# Search among crystals of space group Pmn2_1 for a target formation energy

The target was a formation energy of −0.40 eV/atom, within 0.06 eV/atom, among 12 crystals of space group Pmn2_1. Calculations used LDA in SIESTA 5.4.2, one candidate at a time.

The mean nearest-neighbour distance of each candidate was known from earlier calculations and is listed below.

| candidate | mean nearest-neighbour distance (Å) |
|---|---|
| TaNbO5 | 1.8864 |
| NiPtSiGe | 2.3515 |
| Cu2HgSiTe4 | 2.5631 |
| CoNiSi2 | 2.2434 |
| Cu2ZnSnS4 | 2.2758 |
| PdIrSi2 | 2.3802 |
| Li2CdGeO4 | 1.8583 |
| ZrWSe4 | 2.5797 |
| NiRuSi2 | 2.3152 |
| Cu2HgSiS4 | 2.2187 |
| GaInTeS | 2.5901 |
| NbHN | 1.9753 |

The search drew on earlier results for crystals of space group Pmn2_1, in which a larger mean nearest-neighbour distance mostly coincided with a higher formation energy.

The first calculation, for TaNbO5, returned −3.15 eV/atom. Since the value fell short of the target, ZrWSe4 was chosen for its larger mean nearest-neighbour distance of 2.5797 Å. Its result was −0.78 eV/atom. The result lay below the target. The next candidate, GaInTeS, had a larger mean nearest-neighbour distance (2.5901 Å) and gave −0.43 eV/atom. With this result inside the tolerance, the crystal was identified and no further candidates were examined. The search used three runs.